Here the task is to find, among 11 films that contain titanium, a crystal whose density of states near the Fermi level is 0.54 states/eV per atom, with a tolerance of 0.04 states/eV per atom. Each candidate is calculated separately with PBEsol, running VASP. Earlier calculations give me the mean nearest-neighbour distance for each candidate, as follows.

```
candidate       crystal structure                     film  mean nearest-neighbour distance (Å)
TiC(10-10)               P6_3/mmc                    6.2 Å                                2.019
TiW2(0001)              CdI2 type                   11.0 Å                                2.602
Hf2TiC3(10-10)              P-3m1                   11.1 Å                                2.140
ZrTi(100)                    Pmmn                   10.7 Å                                2.850
TiCu(001)                  P4/nmm                   11.7 Å                                2.555
Li2TiFeO4(001)                  –   8 Å, Fe at the surface                                1.994
Ti3CN2(010)                  Cmmm                   12.7 Å                                2.069
TiTaSi2(11-20)              P-6m2                    7.3 Å                                2.581
Ti2NbN3(110)               I4/mmm                    8.6 Å                                2.065
HfTiCN(110)                P4/mmm                    8.9 Å                                2.129
Ti11Nb2(0001)                   –  12 Å, Nb at the surface                                2.618
```

Earlier results for films that contain titanium show that those with a larger mean nearest-neighbour distance mostly have a higher density of states near the Fermi level. I use this to guide my choice.

For TiC(10-10), the first candidate, I find 0.16 states/eV per atom. The value falls short, so I look for a larger mean nearest-neighbour distance and pick HfTiCN(110), at 2.129 Å. Its result is 0.26 states/eV per atom. That is too low, so I turn to a crystal with a larger mean nearest-neighbour distance: TiCu(001), at 2.555 Å. It gives 1.11 states/eV per atom. Since the value lies above the target, I choose a crystal with a smaller mean nearest-neighbour distance. This is Hf2TiC3(10-10) (2.140 Å), which gives 0.45 states/eV per atom. So the search finds nothing. My results, read together with the rule behind the search, put the wanted mean nearest-neighbour distance between 2.140 Å and 2.555 Å, yet I have no untried candidate in that range. For reference, the closest value was the one for Hf2TiC3(10-10), 0.45 states/eV per atom.